### How the biaxial strain in the (010) plane sets the volume per atom of Cd2Ag3BiO6 (C2/m)

Using LDA in CP2K 2026.2, we will search for the biaxial strain in the (010) plane at which the volume per atom of Cd2Ag3BiO6 (C2/m) comes to 14.96 Å³, allowing a deviation of 0.02 Å³. For this question, the allowed settings are -3, -2, -1 and 0 %. A run at any other setting is not possible.

Starting at 0 %, the result is 15.29 Å³.

So far the value is too high. Since stretching a crystal usually gives it more volume, the next setting should lie on the side this points to, so we try -2 %. It gives 15.06 Å³.

From the last two runs, a linear estimate puts the target at roughly -2.9 %. We take -3 %, the nearest available setting, and obtain 14.95 Å³.

That is within the tolerance of the target, so the search is finished.